### Finding the biaxial strain in its plane that gives HfSn2SeS5 (single layer) a target electron affinity

The aim is to find the biaxial strain in its plane at which HfSn2SeS5 (single layer) has an electron affinity of 5.70 eV (tolerance 0.01 eV). Calculations were run with PBEsol in GPAW. The available settings are limited to -2.4, -1.2, 0, +1.2 and +2.4 %.

The search begins at 0 %, which yields 5.58 eV.

Too low so far. To establish the direction, a second point is taken at +2.4 %, which yields 5.70 eV. This is within the tolerance of the target, so the search ends here.